## Using share of N replaced by C to adjust the lattice parameter b of TaNbN2 (Pmm2)

Calculations with PBEsol in VASP 6.6.1 are used to answer one question: at which share of N replaced by C does TaNbN2 (Pmm2) reach a lattice parameter b of 2.934 Å, within 0.001 Å? Only a fixed set of settings can be run: 0, 6.25, 12.5 and 25 %.

The first run, at 25 %, gives 2.952 Å.

The first setting tried was the outermost one available. The value it produced was too high. Only one direction is left open. The next run uses 12.5 % and returns 2.941 Å.

The last two runs define a straight line. It meets the target at about 4.5 %, so we take the nearest setting, 6.25 %. The result is 2.934 Å.

We are now within the tolerance, and the search is complete.